**Finding the pressure that gives MoSi2 (I4/mmm) a wanted lattice parameter a**

We want the lattice parameter a of MoSi2 (I4/mmm) to come to 3.184 Å, within 0.003 Å, by changing the pressure. Calculations with r2SCAN in VASP 6.6.1 show when it does. Only the settings 0, 4, 8 and 12 GPa are available for runs.

The first run, at 0 GPa, gives 3.204 Å. The current value is too high. Since pressure usually shortens the lattice parameters, we choose 8 GPa, and the result is 3.165 Å.

From the last two runs, a linear estimate puts the target at about 4.1 GPa. At 4 GPa, the nearest available setting, the result is 3.184 Å. That is close enough to the target of 3.184 Å, and we are done after three runs.